# Screening crystals that contain germanium for a chosen formation energy

The task: find which of 13 crystals that contain germanium reaches a formation energy of −1.76 eV/atom, within 0.09 eV/atom, calculating one candidate at a time with SevenNet-0 in SevenNet 0.13.0.

Earlier calculations give the mean nearest-neighbour distance of each candidate:

| candidate | mean nearest-neighbour distance (Å) |
|---|---|
| Ge4Te2SeS (C2/m) | 2.84 |
| NbGeO3 (Amm2) | 1.93 |
| ZnGeO3 (Pnma) | 1.95 |
| Si9Ge (R3m) | 2.37 |
| Co3W3Si2Ge (P-62m) | 2.39 |
| Si2GeO6 (C222) | 1.64 |
| CoPtSiGe (Pmn2_1) | 2.36 |
| Hf2GeSnO8 (Cm) | 1.93 |
| SrGeTeS6 (P312) | 2.50 |
| Ge2Sb2Te5 (Cm) | 2.86 |
| Sr2GeTe3 (P-3m1) | 3.21 |
| RuGe (P2_13) | 2.46 |
| PdGe2 (I4/mcm) | 2.63 |

The choice is guided by earlier results for crystals that contain germanium: where the mean nearest-neighbour distance is larger, the formation energy is mostly higher as well.

For RuGe, the first candidate, the formation energy is −0.35 eV/atom. This is above the target. A candidate with a smaller mean nearest-neighbour distance should help, and Si2GeO6 has one, at 1.64 Å. Its result is −2.42 eV/atom. Too low. Moving to a larger mean nearest-neighbour distance, the next candidate is ZnGeO3 (1.95 Å), which yields −1.49 eV/atom. The value is too high, so NbGeO3 is tried next for its smaller mean nearest-neighbour distance of 1.93 Å. It gives −1.80 eV/atom. Being close enough to −1.76 eV/atom, this crystal ends the search.